Screening crystals that contain titanium for a target degree of spin polarisation near the Fermi level

The task is to find, among 9 crystals that contain titanium, a crystal whose degree of spin polarisation near the Fermi level is 69.3 % within 2.0 %. Each candidate is calculated in turn with PBEsol, using SIESTA 5.4.2. All geometries were taken from earlier relaxations with r2SCAN.

For every candidate the mean atomic mass is known beforehand, as listed here.

| candidate | structure | mean atomic mass (u) |
|---|---|---|
| TiBO3 | R-3c | 21 |
| Ba2TiVO6 | P4/mmm | 47 |
| TiRuO4 | Cmmm | 35 |
| TiRuPb2O6 | I4/m | 66 |
| La2TiCoO6 | Fm-3m | 48 |
| Ti3CrCN3 | Cm | 31 |
| Y3TiO6 | P-62m | 41 |
| TiTaCoRu | P4mm | 97 |
| TiVO4 | I-4m2 | 27 |

In earlier results for crystals that contain titanium, those with a higher mean atomic mass have mostly had a lower degree of spin polarisation near the Fermi level, so we choose candidates with this in mind.

For the first candidate, TiBO3, we obtain a degree of spin polarisation near the Fermi level of 100.0 %.

Too high, so a higher mean atomic mass is wanted. We take Ba2TiVO6 (47 u), which yields 68.2 %.

With this result we have found the crystal sought, and the search ends.